## Which strain along [100] under uniaxial stress brings the uniaxial stress of PbTiO3 (P4mm) to a set value

Using PBE in Quantum ESPRESSO 7.5, we calculate the uniaxial stress of PbTiO3 (P4mm) at several values of the strain along [100] under uniaxial stress until it reaches 2.714 GPa, within 0.300 GPa. Calculations are available only at -3, -1.5, +1.5 and +3 %, so the answer has to be chosen from among these settings.

At +3 %, the first run gives a value of 3.421 GPa. We know that more stretching needs more tensile stress. With the value so far too high, this tells us to continue with +1.5 %, and that run yields 1.730 GPa. The search therefore stops without success. The results for +1.5 % and +3 %, two neighbouring settings, enclose 2.714 GPa, but neither is within the tolerance. We report +3 % as the closest, with 3.421 GPa, and note that a straight line between the two results reaches the target at about +2.4 %.